### Finding the pressure that gives SiC (wurtzite) the wanted bulk modulus

The task here is to find the pressure at which SiC (wurtzite) has a bulk modulus of 230.1 GPa, allowing 1.0 GPa either way. The calculations use PBEsol in VASP. For this question, I am limited to 0, 2, 4 and 6 GPa.

A run at 4 GPa comes first, and it yields 237.4 GPa. The value so far is too high, but I do not yet know which way to go. A second run at 2 GPa gives 229.8 GPa. The result is close enough to the target, so I end the search after two runs. Between the runs, an interpolation places exactly 230.1 GPa at roughly 2.08 GPa.